The target is a density of 2.93 g/cm³ for MgCO3 (R-3c), within 0.01 g/cm³. The corresponding biaxial strain in the (0001) plane is located by a sequence of PET-OMat-S calculations in UPET. The available runs are restricted to -1.5, -0.75, 0, +0.75 and +1.5 %, and no intermediate settings can be computed.

At 0 %, the first calculation yields 2.90 g/cm³. The current value is too low. It is known that stretching a crystal usually lowers its density. The search therefore moves to −1.5 %, which yields 2.96 g/cm³. Linear estimation from the last two results places the target near −0.75 %. The closest setting available is −0.75 %, where the value is 2.93 g/cm³. With this result inside the tolerance, the search ends.